### Which of the crystals of space group I4/mmm that contain gold has the mean nearest-neighbour distance I want?

I had 10 crystals of space group I4/mmm that contain gold and wanted one with a mean nearest-neighbour distance of 2.81 Å, give or take 0.01 Å. Using PET-OMAD-S in UPET 0.3.1, I calculated the mean nearest-neighbour distance for one candidate after another.

The table gives the mean atomic mass of each candidate, which I knew beforehand:

```
candidate,mean atomic mass (u)
BeAu2,134.32
CaAu2Si2,98.04
Hf2Au,184.65
Au3Pd,174.33
ScAu2,146.30
CuAuSn,126.41
TaAu2,191.63
NbAu2,162.28
Au2Sn,170.88
YAu2Si2,107.80
```

Earlier results offer a useful hint for crystals of space group I4/mmm that contain gold. Those with a higher mean atomic mass mostly also have a larger mean nearest-neighbour distance, so I chose with that in mind.

I began with Au2Sn and got 2.85 Å.

Since the value is too high, I chose NbAu2, with a mean atomic mass of 162.28 u, which is lower. The result is 2.81 Å.

With this, the search is over: this crystal is the one I was after.